## Adjusting the share of Zn replaced by Cu to reach a set transverse speed of sound in ZnO (rock salt)

At which share of Zn replaced by Cu does the transverse speed of sound of ZnO (rock salt) come to 2.81 km/s, within 0.04 km/s? This was determined from PBEsol calculations performed in VASP. Runs are available at 0, 25, 50, 75 and 100 % and at no other settings.

An initial calculation at 0 % returned 3.17 km/s.

An extreme setting was used for the first run, and its value exceeded the target. The remaining candidates therefore all lay to one side of it. Moving to 50 % gave 2.83 km/s.

With this value inside the tolerance, the search was concluded.